A crystal with a formation energy of -2.390 eV/atom, to within 0.100 eV/atom, is to be found among 13 crystals of four elements. Each candidate is calculated in turn with BEEF-vdW in VASP. Values of the mean nearest-neighbour distance from earlier calculations are given below for all candidates.

```
candidate,mean nearest-neighbour distance (Å)
HfTiGe2O8 (I-4),1.84
TaNbVN3 (P-6),2.07
HfTi3CN3 (Pm-3m),2.18
BaYSe2F (P4/mmm),2.72
Sc2TaN3O (Immm),1.96
V2Mo2Si7Ge (Cm),2.58
TaW2CN2 (Cm),2.20
VMoSiGe3 (Cm),2.64
Cu4SiGeTe6 (Cm),2.59
LaYSi2O7 (C2),1.77
Mg2NbAlO6 (Fm-3m),2.03
Cu2AuPd6Sn3 (Pmmm),2.82
ZrTaVN3 (P-6),2.12
```

In the earlier results for crystals of four elements, the formation energy was mostly higher for crystals whose mean nearest-neighbour distance is larger. This trend guided the order in which candidates were examined. The calculation for the first candidate, ZrTaVN3, yields -1.044 eV/atom. With the result too high, HfTiGe2O8 is taken next, as its mean nearest-neighbour distance of 1.84 Å is smaller. It gives -2.420 eV/atom. The target -2.390 eV/atom is thereby met, so this crystal was taken as the one looked for.